Calculations with PBEsol in VASP are made, one candidate after another, to find which of 15 crystals of space group Fm-3m reaches a maximum zone-centre phonon frequency without LO shift of 295.74 cm⁻¹ within 20.00 cm⁻¹.

The mean nearest-neighbour distance of each candidate, known from earlier calculations, is listed in the table below.

```
candidate	mean nearest-neighbour distance (Å)
NaSbF6	1.95
ZrHfPb2O6	2.23
LiTlCl3	2.87
ZrSnPb2O6	2.22
Cs2PdI6	2.97
Ni3Pd	2.47
Tl2SiF6	2.00
Rb2NbBiO6	2.19
TiSiPb2O6	2.01
Cs2ScAgF6	2.29
KLaZr2O6	2.23
PbAsO3	2.08
Cs2NaLuCl6	2.81
NbAlPb2O6	2.10
Rb2PtH6	1.95
```

Earlier results for crystals of space group Fm-3m show that those with a larger mean nearest-neighbour distance mostly have a lower maximum zone-centre phonon frequency without LO shift. This guides the choice of candidates.

For ZrHfPb2O6, the first candidate, the calculation yields 846.64 cm⁻¹. A larger mean nearest-neighbour distance is called for, as the last value was too high. For Cs2NaLuCl6, with a mean nearest-neighbour distance of 2.81 Å, the calculation gives 289.50 cm⁻¹. This crystal is the one sought, and the search concludes after two runs.